To identify, among 11 crystals of three elements, a crystal with a shear modulus of 23 GPa to within 1 GPa, SevenNet-0+D3(BJ) calculations in SevenNet are carried out for one candidate after another. For each candidate the volume per atom has been computed before, and the results are set out here.

| candidate | structure | volume per atom (Å³) |
|---|---|---|
| W4Te3Se5 | Cm | 22.1 |
| Ga2CdO4 | spinel | 11.7 |
| Ca2NF | P-3m1 | 15.5 |
| BaInAs | P3m1 | 31.9 |
| In2BiAs | P-4m2 | 33.2 |
| MgGeBr6 | R3 | 29.4 |
| TiSiO4 | F-43m | 20.7 |
| In3Se2S | Cm | 28.5 |
| CdCS3 | R-3c | 19.8 |
| BiSbTe3 | P2/m | 32.5 |
| Li2SnO3 | Cmc2_1 | 12.0 |

Which candidate to try is decided with reference to crystals of three elements, for which earlier work shows that a larger volume per atom is mostly accompanied by a lower shear modulus. First in line is BaInAs, with a calculated shear modulus of 8 GPa. The value lies below the target, and W4Te3Se5, whose volume per atom of 22.1 Å³ is smaller, is tried next. The result is 16 GPa. The two most recent results, taken as lying on a straight line, indicate a volume per atom of approximately 13.5 Å³. Li2SnO3, with 12.0 Å³, is closest to this and yields 28 GPa. Of the candidates not yet calculated, Ca2NF, with a volume per atom of 15.5 Å³, lies nearest to the linear estimate of 16.2 Å³. It gives 22 GPa. The result agrees with the target of 23 GPa to within the tolerance, so this crystal is the one required.